We look for the biaxial strain in the (001) plane that brings the volume per atom of Si5Ge (Cm) to 22.467 Å³ (tolerance 0.080 Å³), calculating with PBEsol in Quantum ESPRESSO. Only a fixed set of settings can be run here: -1.2, 0, +1.2 and +2.4 %.

The search begins at 0 %, with a result of 21.939 Å³.
The value so far is too low. Since stretching a crystal usually gives it more volume, the next setting to try is +2.4 %. It gives 22.710 Å³.
The linear estimate from the last two runs is about +1.6 %. The closest available setting is +1.2 %, and it gives 22.318 Å³.
No available setting hits 22.467 Å³. It lies between the results of the neighbouring settings +1.2 % and +2.4 %, and both miss the tolerance. Closest is +1.2 % at 22.318 Å³. By linear interpolation, the target would be reached at about +1.7 %.